Steering the strain normal to the plane of In2SeS (Pmn2_1) with the biaxial strain in the (001) plane

The strain normal to the plane of In2SeS (Pmn2_1) should come to 0.30 %, within 0.06 %. The question is which biaxial strain in the (001) plane achieves this, and MACE-MPA-0 calculations in MACE settle it. The calculations could be run only at -1.6, -0.8, +0.8 and +1.6 %.

At +0.8 %, the first calculation yields -0.30 %. So far the value is too low. Physics tells us that a crystal that is stretched in a plane usually gets thinner across it. That points the search toward -0.8 %. The run there gives 0.33 %. This meets the target closely enough, and the search ends.